We looked for the strain along [010] under uniaxial stress at which the minimum direct gap of AlGa4As5 (Imm2) comes to 1.133 eV, allowing a tolerance of 0.008 eV. Each run used r2SCAN in VASP 6.6.1. Bear in mind that we can only look at 0, +0.75, +1.5 and +2.25 %, since those are the settings for which runs can be done here.

At 0 %, the starting point, the result is 1.232 eV. The first run sat at one end of the available settings and its value came out too high. That leaves only the settings on one side, so the next run uses +0.75 %, which gives 1.188 eV. A straight-line estimate through the last two runs lands at about +1.69 %. Since +1.5 % is the nearest available setting, that was run next, giving 1.136 eV. That is close enough to the target of 1.133 eV, and the search ends.